Search over the biaxial strain in the (001) plane for a target density of Mg2As2O7 (C2/m)

At which biaxial strain in the (001) plane does the density of Mg2As2O7 (C2/m) come to 3.961 g/cm³, within 0.008 g/cm³? This is determined with PBEsol in SIESTA 5.4.2. No settings other than -2, -1, 0, +1 and +2 % were considered in the runs.

The first calculation, at 0 %, results in 3.882 g/cm³. It is known that stretching a crystal usually lowers its density. As the current value is too low, -1 % is run next and gives 3.922 g/cm³. From the last two runs, a straight line suggests about -2.0 %. The closest setting available is -2 %, which yields 3.964 g/cm³. This result lies within the tolerance, so no further runs are made.